Which of 11 crystals of space group Cm that contain tin has a longitudinal speed of sound of 4.65 km/s, within 0.10 km/s? To find out, we calculate the longitudinal speed of sound with MACE-MPA-0 in MACE 0.3.16, one candidate at a time.

Earlier calculations already give the volume per atom of each candidate, as listed in the following table.

```
candidate	volume per atom (Å³)
MgSn5O6	18.737
Ni3Sn2Bi2	19.899
Si6GeSn2C3	17.307
GaSn11	27.662
Si5GeSnC5	13.064
Si5Ge6Sn	22.762
SiGe7Sn2	25.072
Si2Ge2SnPb	26.641
Si7Ge3SnC5	14.813
Ge7Sn	24.855
Mg2GeSnO6	12.200
```

Our choice was guided by earlier results for crystals of space group Cm that contain tin, which show that those with a larger volume per atom mostly have a lower longitudinal speed of sound. Our first choice is Si5Ge6Sn, with a calculated longitudinal speed of sound of 5.26 km/s. That lies above the target, so we move to Ge7Sn, which has a larger volume per atom of 24.855 Å³. The calculation gives 4.72 km/s. With 4.72 km/s, Ge7Sn is a crystal that meets the target. That took two runs.